## The pressure needed for a given change in volume per atom of Mg3ZnO4 (Pm-3m)

The question here is at which pressure the change in volume per atom of Mg3ZnO4 (Pm-3m) reaches -4.194 %, within 0.500 %. Calculations with PBEsol in the unnamed code answer it. Keep in mind that we can only run the calculations at 5, 10, 15 and 20 GPa, so the answer has to be one of those settings.

The first run, at 5 GPa, gives -2.809 %.

Starting at an extreme setting has a useful consequence here: the value was too high, so every remaining candidate lies on the same side. The next run used 10 GPa and returned -5.259 %. The search ends without a match. The target of -4.194 % falls between the results for the neighbouring settings 5 GPa and 10 GPa, and both miss it by more than the tolerance. 10 GPa comes closest, with -5.259 %. Interpolating linearly, the target would be reached at roughly 7.8 GPa.